# In search of the right share of S replaced by Te: the volume per atom of Cd6SeS5 (Cm)

At which share of S replaced by Te does the volume per atom of Cd6SeS5 (Cm) come to 30.101 Å³, within 0.700 Å³? I tried to answer this with PET-OMat-S calculations in UPET 0.3.1. The settings available to me were limited to 0, 20, 60, 80 and 100 %.

At 20 %, the result is 28.330 Å³. The result is too low, and I do not yet know which way to turn. At 80 %, I get 33.370 Å³. Drawing a straight line through the last two results, I expect the target near 41 %. I ran the closest available setting, 60 %, and got 31.592 Å³. The search finishes without a match. The target of 30.101 Å³ falls between the results for the neighbouring settings 20 % and 60 %, yet both miss it by more than the tolerance. I would pick 60 %, at 31.592 Å³, as the closest, and a straight line between the two results crosses the target at roughly 42 %.